# Al5Cu (Pmmn): solving for the pressure at a wanted density

Calculations with PBEsol in VASP 6.6.1 were used to find the pressure at which the density of Al5Cu (Pmmn) is 3.748 g/cm³, within 0.009 g/cm³. The setting can only take the values 0, 1.5, 3 and 4.5 GPa.

Starting at 0 GPa gives 3.572 g/cm³. The last value is too low, and pressure raises the density. The next setting is therefore 3 GPa, with a result of 3.691 g/cm³.

From a linear estimate the target lies at about 4.4 GPa, so next is 4.5 GPa, the closest available. It gives 3.745 g/cm³. The target was 3.748 g/cm³, and this result is within the tolerance, which ends the search.